The strain along [0001] under uniaxial stress at which the mean nearest-neighbour distance of GaIn3N4 (P3m1) reaches 2.1037 Å, within 0.0005 Å, is sought here by calculations with PET-OMat-S in UPET 0.3.1. The settings considered here are restricted to -1.6, -0.8, 0, +0.8 and +1.6 %.

The first run, at 0 %, yields 2.0983 Å. It is known that stretching a crystal usually moves its atoms apart. With the current value too low, the calculation was therefore repeated at +1.6 %, which yielded 2.1040 Å. With this value, the target of 2.1037 Å is met within the tolerance, so the search was ended after two runs. By interpolation between the runs, the target of exactly 2.1037 Å is placed at about +1.516 %.